## On the share of Ca replaced by La required for a given lattice parameter a of Sr3Ca4 (Cm)

At which share of Ca replaced by La does the lattice parameter a of Sr3Ca4 (Cm) come to 6.816 Å, within 0.006 Å? Calculations with WC, carried out in SIESTA, are used to answer this. Calculations can be carried out only at the following settings: 0, 37.5, 62.5, 87.5 and 100 %.

A first run is made at 0 %. It gives 6.852 Å. The first run, at the extreme setting, gave a value that was too high, which leaves only one direction open. The run at 37.5 % comes next and yields 6.819 Å. The target is thus met within the tolerance, and the search concludes after two runs.